Selecting a crystal with a target transverse speed of sound from crystals of three elements

This section seeks, among 11 crystals of three elements, a crystal whose transverse speed of sound equals 2.63 km/s to within 0.10 km/s, with each candidate calculated in turn using PET-OMAD-S as implemented in UPET 0.3.1.

For all candidates the mean atomic mass is known in advance, as the following table shows.

\begin{tabular}{lrr}
\hline
candidate & structure & mean atomic mass (u) \\
\hline
NaNbSe2 & P6\_3/mmc & 68 \\
WMo3N4 & C2/m & 66 \\
In4PN3 & P-43m & 67 \\
Ta3MoS6 & R3 & 83 \\
Al3InN4 & I4/mmm & 31 \\
AlB3As4 & P-43m & 45 \\
CaCrO4 & I4\_1/amd & 26 \\
Ti3Ta2Al11 & P4mm & 50 \\
In7BAs8 & Pmm2 & 88 \\
La2SeS & P4/mmm & 97 \\
RbAg3Br4 & Pm-3m & 91 \\
\hline
\end{tabular}

Previous results for crystals of three elements suggest an opposing trend: where the mean atomic mass is higher, the transverse speed of sound is mostly lower, and the search draws on this.

The first candidate is In7BAs8, and its transverse speed of sound is calculated to be 2.11 km/s.

With the value too low, the next choice is NaNbSe2, which has a lower mean atomic mass of 68 u and gives 2.61 km/s.

This crystal thus meets the target of 2.63 km/s, which concludes the search.